The question is which of 13 bismuth-doped crystals has a change in volume per atom of 3.0 %, within 0.2 %. We calculate the change in volume per atom one candidate at a time, with SevenNet-l3i5 in SevenNet 0.13.0.

The following table lists the distance to the site's neighbours for each candidate, taken from earlier calculations.

```
candidate	crystal structure	defect	mean distance to neighbours (Å)
Si5GeSnC5	P3m1	Bi-doped, cell of 48 atoms	2.255
Zr3Ti2Pb5O15	Cm	Bi-doped, cell of 25 atoms	2.328
SiGeSnN4	Pm	Bi-doped, cell of 28 atoms	2.154
Ru3PbO8	C2/m	Bi-doped, cell of 24 atoms	2.228
ZrMnO3	R3c	Bi-doped, cell of 40 atoms	2.408
GeSn3O8	P2/m	Bi-doped, cell of 24 atoms	2.199
SiC	P6_3mc	Bi-doped, cell of 48 atoms	2.183
Si3Ge2SnN8	Pm	Bi-doped, cell of 28 atoms	2.152
Ge3Sn3N8	R-3m	Bi-doped, cell of 28 atoms	2.306
Na2TiMoO6	R3	Bi-doped, cell of 40 atoms	2.234
AlNi	CsCl type	Bi-doped, cell of 32 atoms	2.723
CdPbTe2	R-3m	Bi-doped, cell of 28 atoms	3.194
CdHgTeSe	R3m	Bi-doped, cell of 28 atoms	2.892
```

Among bismuth-doped crystals, a larger distance to the site's neighbours has mostly gone with a smaller change in volume per atom in earlier results. We use this to decide which candidate to try.

First we calculate Bi-doped SiGeSnN4 and obtain 5.2 %.

We are above the target, so we move to a larger distance to the site's neighbours and take Bi-doped ZrMnO3 (2.408 Å). The result is 2.3 %.

Treating the last two results as lying on a straight line, we expect the target near a distance to the site's neighbours of 2.347 Å. We take Bi-doped Zr3Ti2Pb5O15, whose distance to the site's neighbours of 2.328 Å is closest, and get 1.7 %.

Bi-doped Zr3Ti2Pb5O15 did not behave as the rule of thumb predicts, since its result moved away from the target. So the distance to the site's neighbours is not everything, and we continue. Since the value is too low, we pick a candidate with a smaller distance to the site's neighbours. That is Bi-doped SiC, at 2.183 Å, which yields 3.0 %.

So this is the crystal in question, and no further candidates need to be checked.